The aim is to find, among 11 crystals that contain gallium, a crystal whose effective hole mass is within 0.07 mₑ of 0.84 mₑ. Each candidate is calculated in turn with LAK in VASP. The calculations use structures previously relaxed with PBE.

The band gap of each candidate, known from earlier calculations, is listed below.

\begin{tabular}{lr}
\hline
candidate & band gap (eV) \\
\hline
Ga7As2P5 (R3m) & 1.882 \\
Al2Ga2InAs5 (Cm) & 1.385 \\
TiTaGaO6 (P4\_2nm) & 2.458 \\
AlGaO3 (R3c) & 4.648 \\
Y2Sc4GaN7 (R3m) & 0.811 \\
YScAlGaN4 (P2/m) & 1.381 \\
Al2Ga3P5 (I-4m2) & 2.267 \\
ScGaSnO5 (P2/m) & 2.889 \\
Al3Ga2AsP4 (R3m) & 1.867 \\
Al2Ga3Sb5 (I-4m2) & 0.853 \\
Al3GaSb2As2 (Fmm2) & 1.081 \\
\hline
\end{tabular}

Previous results for crystals that contain gallium link a larger band gap mostly to a larger effective hole mass, and the choice is based on this. First, Al3GaSb2As2 is calculated, giving 0.20 mₑ. This is too low, so a crystal with a larger band gap follows: Al2Ga2InAs5 (1.385 eV), which gives 0.21 mₑ. Too low. The next candidate has a larger band gap: Ga7As2P5, at 1.882 eV, gives 0.23 mₑ. The value falls short of the target, so Al2Ga3P5, with a larger band gap of 2.267 eV, comes next and gives 0.31 mₑ. Being too low, the result calls for a larger band gap. TiTaGaO6, with 2.458 eV, gives 1.85 mₑ. The search stopped without a match. A band gap between 2.267 eV and 2.458 eV would be expected from the results and the guiding rule, but no candidate left to try falls in that range. The value closest to it was 0.31 mₑ, obtained for Al2Ga3P5.